Which of the crystals of space group I-4m2 reaches a wanted shear modulus

Using SevenNet-l3i5 in SevenNet, I calculate the shear modulus of 11 crystals of space group I-4m2 one at a time until one gives 82.3 GPa within 2.0 GPa.

I list below the formation energy of each candidate, as known from earlier calculations.

```
candidate	formation energy (eV/atom)
YTaSi2O8	-2.939
MnCoB2	-0.424
Al5In2P7	-0.520
Hf2NbAlN4	-1.301
YSc2Ga2N5	-1.095
Y2AsPO8	-2.690
ZrHfSiGeO8	-2.837
HfSi2SnO8	-2.622
ZrHfGe2O8	-2.547
LaTaGe2O8	-2.282
Si2Ge3Pb	0.123
```

In earlier results for crystals of space group I-4m2, the shear modulus mostly falls as the formation energy rises, so a higher formation energy points to a lower shear modulus. I picked candidates on that basis. I start with YSc2Ga2N5, whose shear modulus comes out at 51.5 GPa. The last result falls short, so I turn to ZrHfGe2O8, whose formation energy of -2.547 eV/atom is lower. This gives 83.5 GPa. This is the crystal I was looking for.